# C (single layer): finding the biaxial strain in its plane that gives a wanted maximum zone-centre phonon frequency without LO shift

The aim here is to find the biaxial strain in its plane at which C (single layer) has a maximum zone-centre phonon frequency without LO shift of 1521 cm⁻¹, to within 9 cm⁻¹. The runs were done with PBE in GPAW. Calculations are available only at the following settings: 0, +0.8, +1.6 and +3.2 %.

A first calculation at 0 % yields 1564 cm⁻¹. The first run sat at one end of the available settings and its value came out too high. That leaves only the settings on one side, so the next run uses +1.6 %, which gives 1472 cm⁻¹. From the last two runs, a linear estimate places the target at about +0.75 %. At +0.8 %, the closest available setting, the result is 1518 cm⁻¹. That meets the target within the tolerance, which ends the search after three runs.

The runs described in this entry are summarised below, in the order in which they were run.

\begin{tabular}{lr}
\hline
strain (\%) & max. phonon at Γ, no LO shift (cm⁻¹) \\
\hline
0 & 1564 \\
1.6 & 1472 \\
0.8 & 1518 \\
\hline
\end{tabular}